Screening crystals that contain magnesium for a given formation energy

Among 13 crystals that contain magnesium, which one comes to a formation energy of −2.599 eV/atom, within 0.080 eV/atom? To find out, BLYP+D3(BJ) calculations are run in SIESTA, one crystal at a time.

Here are the mean nearest-neighbour distances of all candidates, taken from earlier calculations.

| candidate | structure | mean nearest-neighbour distance (Å) |
|---|---|---|
| Mg3As2 | P-3m1 | 2.63 |
| Mg2ZnCdTe4 | P3m1 | 2.73 |
| Mg2ZnCdSe4 | P3m1 | 2.53 |
| Mg2Si | antifluorite | 2.70 |
| MgHg4S5 | I-4m2 | 2.52 |
| Mg3Bi2 | P-3m1 | 2.93 |
| MgHg4Se5 | I-4m2 | 2.62 |
| Mg2SiGeO6 | R3 | 1.87 |
| MgGeO3 | R-3 | 1.92 |
| MgHg4Te5 | I-4m2 | 2.79 |
| Mg3TeSeS | Imm2 | 2.54 |
| Mg3Sb2 | P-3m1 | 2.84 |
| Mg2PI | R-3m | 2.72 |

Among crystals that contain magnesium, a larger mean nearest-neighbour distance has mostly gone with a higher formation energy in earlier results. The search uses this to pick candidates. Candidate 1 is Mg2ZnCdTe4. The calculation gives −0.591 eV/atom. The result is too high. We move to a crystal with a smaller mean nearest-neighbour distance, Mg2SiGeO6 (1.87 Å), which gives −2.631 eV/atom. Since this lies within the tolerance, the search ends with this crystal.